## Which of the films with (110) faces that contain selenium comes closest to the wanted electron affinity

The goal is an electron affinity of 3.907 eV, within 0.050 eV, among 11 films with (110) faces that contain selenium. The candidates are calculated one by one with PBE in the unnamed code.

The table below collects the mean nearest-neighbour distance for every candidate, taken from earlier calculations.

| candidate | crystal structure | film | mean nearest-neighbour distance (Å) |
|---|---|---|---|
| Pb7SeS6(110) | C2/m | 8.3 Å | 2.7355 |
| Rb2Se(110) | antifluorite | 23.0 Å | 3.4690 |
| Pb2SeS(110) | P4mm | 9.2 Å | 2.8432 |
| HgCdSe2(110) | Pmn2_1 | 11.4 Å | 2.6344 |
| Pb6Te2SeS3(110) | P2/m | 11.5 Å | 2.8699 |
| SnPb3Te3Se(110) | P4/mmm | 9.7 Å | 3.1089 |
| Pb5Se3S2(110) | C2/m | 8.2 Å | 2.7823 |
| InCuSe2(110) | I-42d | 8.3 Å | 2.4396 |
| SnSeS(110) | Imma | 8.1 Å | 2.5862 |
| AlAgSe2(110) | I-42d | 6.4 Å | 2.4244 |
| AlCuSe2(110) | I-42d | 8.0 Å | 2.3743 |

To pick candidates, we rely on what earlier results for films with (110) faces that contain selenium show: those with a larger mean nearest-neighbour distance mostly have a smaller electron affinity.

The search begins with AlAgSe2(110), at 4.322 eV.

Because the result is too high, we choose SnSeS(110) next, whose mean nearest-neighbour distance of 2.5862 Å is larger. Its value is 5.160 eV.

Contrary to the rule of thumb, SnSeS(110) takes us further from the target, which shows that the mean nearest-neighbour distance alone does not decide the outcome. We carry on from here. Because the result is too high, we choose SnPb3Te3Se(110) next, whose mean nearest-neighbour distance of 3.1089 Å is larger. Its value is 3.928 eV.

That meets the target: SnPb3Te3Se(110) gives 3.928 eV, after three runs in total.